For HfTi3Si4 (Pmn2_1), the question is which biaxial strain in the (001) plane gives a volume per atom of 15.01 Å³, within 0.02 Å³. Calculations with PET-MAD-S 1.6, run in UPET 0.3.1, are used to answer it. Calculations are available only at the following settings: -1.5, -1, -0.5 and 0 %.

Run one is made at -1 %. It gives 15.12 Å³. The value so far is too high. Since stretching a crystal usually gives it more volume, the next setting to try is -1.5 %, which gives 15.01 Å³. This is close enough to 15.01 Å³ to stop, after two runs in total.